To pin down the strain along [001] under uniaxial stress at which SrCo2P2 (I4/mmm) had a volume per atom of 15.79 Å³, within 0.01 Å³, a series of PBEsol runs was made in Quantum ESPRESSO. Only a fixed set of settings was available for the simulations: -0.8, 0, +0.8 and +1.6 %.

The first run, at +0.8 %, gave 15.87 Å³. The value so far was too high. Since stretching a crystal usually gives it more volume, the next run used 0 %, which gave 15.84 Å³.

A linear estimate from the last two runs put the target near -1.33 %, so the run was made at -0.8 %, the closest setting available. It gave 15.79 Å³. That settled it. The result lay within the tolerance, and three runs had been enough.